### Finding the biaxial strain in the (0001) plane for a target strain normal to the plane in ScInN2 (R-3m)

The workflow varies the biaxial strain in the (0001) plane for ScInN2 (R-3m). It stops when the calculated strain normal to the plane is within 0.1 % of 1.0 %. All runs use PET-OMat-S+D3(BJ) in UPET. Calculations are restricted to the settings -1.6, -0.8, +0.8 and +1.6 %.

The first run is at +1.6 %. It gives -0.9 %.

The value so far is too low. Since a crystal that is stretched in a plane usually gets thinner across it, the next setting is taken from the side this points to. That setting is +0.8 %. It gives -0.4 %.

The last two results define a straight line. This line meets the target at about -1.44 %. The next run uses the nearest setting, -1.6 %, and gives 1.0 %.

The target of 1.0 % is met at -1.6 %, with 1.0 %.